Finding the pressure that gives SnSe2 (CdI2 type) a chosen mean nearest-neighbour distance

What pressure brings the mean nearest-neighbour distance of SnSe2 (CdI2 type) to 2.7067 Å? We accept anything within 0.0030 Å and find it with PBE+D3(BJ) calculations in GPAW 26.7.0. The settings we can run are 0, 2, 4, 6 and 8 GPa, and those are the only ones available to us.

At 0 GPa, our first calculation comes out at 2.7268 Å. The value so far is too high. We know that pressure usually brings the atoms closer together, so the next setting should be on the side this points to. That is 2 GPa, and it gives 2.7121 Å. The last step helped but didn't go far enough. At 4 GPa, further along, we get 2.6987 Å. No setting hits the target here. The neighbours 2 GPa and 4 GPa bracket 2.7067 Å, yet both miss by more than the tolerance. The nearest result comes from 2 GPa, at 2.7121 Å, and a straight line between the two puts the crossing near 2.8 GPa.